## Pressure as a control parameter for the minimum direct gap of Sc2Sn2O7 (Fd-3m)

This section determines which pressure brings the minimum direct gap of Sc2Sn2O7 (Fd-3m) to 3.13 eV within 0.01 eV, using PBEsol in Quantum ESPRESSO. Calculations are available only at 0, 3, 6 and 12 GPa.

The search starts at 0 GPa, where the result is 2.89 eV. A value that is too low at the extreme setting of the range leaves only one direction open. The search continued with 6 GPa and obtained 3.02 eV. A linear estimate from the last two runs places the target near 11.1 GPa. The closest setting that can be used is 12 GPa, and it yields 3.13 eV. This lies within the tolerance, and the search ends after three runs.

The table that follows gives each run from the preceding description in chronological order.

| pressure (GPa) | minimum direct gap (eV) |
|---|---|
| 0 | 2.89 |
| 6 | 3.02 |
| 12 | 3.13 |